## Search over biaxial strain in the (001) plane for a chosen strain normal to the plane in Nb2O5 (C2/m)

For Nb2O5 (C2/m), the biaxial strain in the (001) plane giving a strain normal to the plane of −0.626 % within 0.100 % is sought by calculation (SevenNet-0, SevenNet 0.13.0). Settings that can be run are limited to -2, -1, +1 and +2 %.

Run 1, at −1 %, gives 0.779 %.

So far the value is too high. The next run uses +1 %, chosen because a crystal that is stretched in a plane usually gets thinner across it. It gives −0.632 %. The target was −0.626 %, and this result is within tolerance. Done.